At which share of Se replaced by As does the lattice parameter a of BiSbTe2Se (R3m) come to 4.2344 Å, within 0.0009 Å? Calculations with PET-MAD-S 1.6+D3(BJ) in UPET 0.3.1 answer this. Results are available for 0, 7.69, 14.29 and 25 %, and nowhere in between.

The first run, at 7.69 %, gives 4.2469 Å. This is too high, and one run does not show which way to go, so a second run follows at 14.29 %. It gives 4.2423 Å. Drawing a straight line through the last two results puts the target near 25.6 %. The closest setting on offer, 25 %, gives 4.2342 Å. Since this lies within the tolerance of the target, no further runs are needed.